### Finding a target density within crystals of space group P-6m2

The search covers 14 crystals of space group P-6m2. Goal: a density of 10.6 g/cm³, within 0.5 g/cm³. Each candidate is run separately with PBEsol in CP2K. Each candidate comes with a known mean atomic mass, as follows:

| candidate | mean atomic mass (u) |
|---|---|
| Pt4GeSn | 161.9 |
| HfNb3N4 | 64.2 |
| La2HSe2F | 76.0 |
| NbIr6W | 178.8 |
| Y5AlN6 | 46.3 |
| TiVC2 | 30.7 |
| HfSiO4 | 45.1 |
| NbVC2 | 42.0 |
| La2ZnGaNi8 | 73.5 |
| LaCdGe | 108.0 |
| Y5AlAs6 | 76.8 |
| LaGaGe | 93.8 |
| La2GaInNi8 | 77.7 |
| ZnIn2SnO6 | 51.0 |

Among crystals of space group P-6m2, those with a higher mean atomic mass mostly have a higher density, according to earlier results. The choice follows that. A first run on HfSiO4 returns a density of 3.3 g/cm³. Too low. A crystal with a higher mean atomic mass comes next: LaCdGe, at 108.0 u. It gives 7.0 g/cm³. Joining the last two results by a straight line points to a mean atomic mass of roughly 169.2 u. Pt4GeSn lies nearest with 161.9 u and yields 16.4 g/cm³. The search ends without a match. Judging by the results so far and the rule behind the search, the wanted crystal should have a mean atomic mass between 108.0 u and 161.9 u. None of the untried candidates falls in that range. The closest result was that of LaCdGe, at 7.0 g/cm³.